This section locates the biaxial strain in the (111) plane at which the calculated in-plane stress of Nb3Si (Pm-3n) equals -8.010 GPa, within 0.700 GPa. All runs use PBEsol in GPAW 26.7.0. Calculations are available only at -2.4, -1.2, +1.2 and +2.4 %.

The first run, at -1.2 %, gives -3.836 GPa. -2.4 % is chosen next because the value is too high and more stretching needs more tensile stress. This run gives -8.176 GPa. The search is complete after two runs, since this value matches the target within the tolerance. Linear interpolation places exactly -8.010 GPa at roughly -2.35 %.